### Finding the thickness of a film with (100) faces that gives WO3 (P4/ncc) a chosen band gap

We look for the thickness of a film with (100) faces at which the band gap of WO3 (P4/ncc) reaches 1.37 eV within 0.08 eV, and answer this with LDA calculations in SIESTA. A relaxation with PBEsol provides the crystal structures used here. Only the settings 5.3, 7.9, 10.5 and 13.2 Å are open to calculation.

The first run, at 5.3 Å, gives 2.60 eV.

A first result above the target at the outermost setting leaves only one direction open. The search therefore turns to 10.5 Å and finds 1.37 eV. This is close enough to the target of 1.37 eV, which ends the search after two runs.